The task is to find the strain along [100] under uniaxial stress at which ZnCu2GeSe4 (I-42m) has a volume per atom of 21.91 Å³, to within 0.01 Å³, using calculations with HSE06 in the unnamed plane-wave code. Keep in mind that runs are available only at -3.6, -2.4, -1.2 and 0 %, so the answer has to be one of these values.

We begin with a run at 0 %, which gives 22.11 Å³. Our current result is too high, and we know that stretching a crystal usually gives it more volume. This tells us which side of the range to search, and the next run, with -2.4 %, gives 21.98 Å³. A linear estimate from the last two runs puts the target at roughly -3.7 %. The nearest setting available is -3.6 %, which gives 21.91 Å³. The result is within the accepted tolerance, so we can stop.